Target: an elastic constant C11 of 97.06 GPa, within 8.00 GPa. Candidates: 11 crystals that contain oxygen. Method: MACE-MPA-0 in MACE, one candidate per run.

Known values of formation energy from earlier calculations:

```
candidate,structure,formation energy (eV/atom)
TlCuC2O6,R-3,-1.19
LuTiTeO6,P312,-2.55
La2ScTiO6,P4/mmm,-3.43
Li2MgC2O6,R-3,-2.11
Ca2HfGeO6,Fm-3m,-2.91
RbGaSiO4,P6_3,-2.50
Ba3Nb2SnO9,P-3m1,-2.71
Ca2CuAsO4,P4/mmm,-1.86
MgAlGa3CdO8,R3m,-2.23
LaLuCu2Te2O2,P4mm,-1.90
YTiSO6,P312,-2.34
```

The choice follows a trend from earlier results for crystals that contain oxygen: where the formation energy is higher, the elastic constant C11 is mostly lower.

The search begins with MgAlGa3CdO8, which gives 271.86 GPa. Too high, so a crystal with a higher formation energy is tried: Ca2CuAsO4, at −1.86 eV/atom, which gives 230.67 GPa. This is too high, so a crystal with a higher formation energy is next: TlCuC2O6, with −1.19 eV/atom. It gives 91.02 GPa. The result is close enough to 97.06 GPa, so this is the crystal looked for.